# Screening crystals of space group Pm for a wanted effective hole mass

Target: an effective hole mass of 1.75 mₑ, within 0.06 mₑ, for one of 13 crystals of space group Pm. Calculations are done one at a time with LDA in GPAW. Geometries come from an earlier relaxation with rev-vdW-DF2. Each candidate already has a calculated minimum direct gap. These are:

```
candidate	minimum direct gap (eV)
WSiBi2O8	1.70
WSiSb2O8	1.98
WSiAs2O8	1.93
W3MoSe3S5	1.28
W4Te3Se5	0.91
Mo4Te5SeS2	0.82
WMo3Te5S3	0.95
WMoTe3Se	0.84
Sn8Te2Se3S3	0.44
Ge2Bi3SbTe8	0.39
Ge3SnO4	1.56
WSiP2O8	1.14
Ge5Sn3Se5S3	0.69
```

Choice of candidate uses a trend from earlier results: among crystals of space group Pm, those with a larger minimum direct gap mostly have a larger effective hole mass.

First candidate: Ge2Bi3SbTe8, with an effective hole mass of 0.08 mₑ.

The result is below target. Next comes WSiAs2O8, whose minimum direct gap is larger at 1.93 eV, and it gives 1.71 mₑ.

This crystal fits the target, and the search ends after two runs.